The question here is which thickness of a film with (10-10) faces gives Ir (hcp) a mean nearest-neighbour distance of 2.6771 Å, to within 0.0020 Å. Calculations with r2SCAN, run in VASP 6.6.1, are used to answer it. The possible settings for a run are limited to 7.1, 9.4, 11.8 and 14.1 Å, so the answer has to be found among these values.

A first calculation at 11.8 Å returns 2.6721 Å. The result falls short of the target. With only one run the direction is unclear, so 14.1 Å is tried as a second point and gives 2.6780 Å. This value satisfies the tolerance, so the protocol stops at this point.